For FePt (P4/mmm) I look for the pressure at which the maximum atomic spin moment comes to 2.806 μB, within 0.009 μB, using LDA calculations in FLEUR MaX-R8.1. The crystal structures had been relaxed beforehand with a different method, PBE. I can only run the calculation at 0, 5, 10 and 20 GPa, so I will restrict the search to these settings.

I begin at 0 GPa, which gives 2.854 μB. My first run used a setting at one end of the range, and the value came out too high. That leaves settings on one side only, so I try 5 GPa next, which gives 2.808 μB. This is close enough to the target of 2.806 μB, and the search ends after two runs.